Using SevenNet-0 in SevenNet, we calculate the formation energy of 11 crystals that contain gallium one by one until one reaches -2.5381 eV/atom, within 0.0400 eV/atom.

Earlier calculations give the mean nearest-neighbour distance for every candidate, as listed below.

| candidate | mean nearest-neighbour distance (Å) |
|---|---|
| Ga3AsP2 (P3m1) | 2.3887 |
| GaAlN2 (P3m1) | 1.9239 |
| Al2GaSb2As (P3m1) | 2.5720 |
| ScAlGaInSe6 (Cm) | 2.5448 |
| YAlGa2O6 (Cm) | 1.9097 |
| GaIn4Sb3As2 (Cm) | 2.6904 |
| Li3Ga2 (R-3m) | 2.6812 |
| AlGaIn2AsP3 (Cm) | 2.4462 |
| Sc6Al3Ga2BN12 (P31m) | 1.9105 |
| Ga6Sb2AsP3 (Pm) | 2.4332 |
| Ga2AsP (F-43m) | 2.4083 |

Earlier data on crystals that contain gallium show a tendency that helps here. Those with a larger mean nearest-neighbour distance mostly also have a higher formation energy, and the next candidate is chosen accordingly.

1. The first candidate is GaAlN2, with a formation energy of -0.9888 eV/atom.
2. The value is too high. A smaller mean nearest-neighbour distance should help, so YAlGa2O6 (1.9097 Å) is next. Its result is -2.5194 eV/atom.

This is close enough to -2.5381 eV/atom, so this crystal is the answer to the search.